Which of 12 crystals of three elements has a mean nearest-neighbour distance of 2.00 Å, within 0.04 Å? Candidates are calculated one at a time, using PET-OMat-S in UPET 0.3.1.

Below, each candidate appears with its known mean atomic mass.

```
candidate          mean atomic mass (u)
TiVO4 (I4_1md)                    27.13
Zr2MnAl (Heusler)                 66.09
Fe2Ni9Pt (Cmmm)                   69.58
WMoO6 (P-1)                       46.97
Hf2AlNi2 (P4/mbm)                100.27
RbBiS2 (R-3m)                     89.64
LiIn2Ru (Heusler)                 84.41
Ni2PdPt (Pmmm)                   104.72
YAl7N8 (P4/mmm)                   24.36
RbAl6Au4 (P-6m2)                  94.11
IrMoO5 (Amm2)                     52.60
YOF (R-3m)                        41.30
```

Among crystals of three elements, a higher mean atomic mass mostly goes with a larger mean nearest-neighbour distance. Earlier results show this. The choice of candidate follows it.

First up: RbBiS2, with a calculated mean nearest-neighbour distance of 2.99 Å.

The value lies above the target. A candidate with a lower mean atomic mass is needed. YAl7N8, at 24.36 u, gives 1.98 Å.

The result matches 2.00 Å. This crystal is the answer.